**How we set the mean nearest-neighbour distance of MgZnO2 (Pm) by changing the biaxial strain in the (010) plane**

We used LAMMPS 22 Jul 2025 with rigid-ion Morse to work out which biaxial strain in the (010) plane gave MgZnO2 (Pm) a mean nearest-neighbour distance of 1.9687 Å, allowing 0.0008 Å either way. Only the settings -2, -1, 0, +1 and +2 % are admissible for the calculations.

To begin with we ran at +1 %, and the result was 1.9729 Å. At this point the value was too high. We knew that stretching a crystal usually moves its atoms apart, so we moved to -1 %, which gave 1.9650 Å. We drew a straight line through the last two points, which hit the target near -0.1 %. We ran at 0 %, the closest setting we had, and got 1.9685 Å. That was within the tolerance, so we stopped there.